## Search over biaxial strain in its plane for a given density of states near the Fermi level of NiSe (single layer)

Which biaxial strain in its plane brings the density of states near the Fermi level of NiSe (single layer) to 1.235 states/eV per atom, within 0.010 states/eV per atom? Calculations with PBEsol, done in FLEUR, settle this. The choice of setting is limited to 0, +1, +2 and +4 %.

Start at 0 %. The run gives 1.287 states/eV per atom. The value from the first run is too high. That run used an extreme setting, so only one direction is left. We take +1 % next. The result is 1.232 states/eV per atom. This is within the tolerance. The search ends.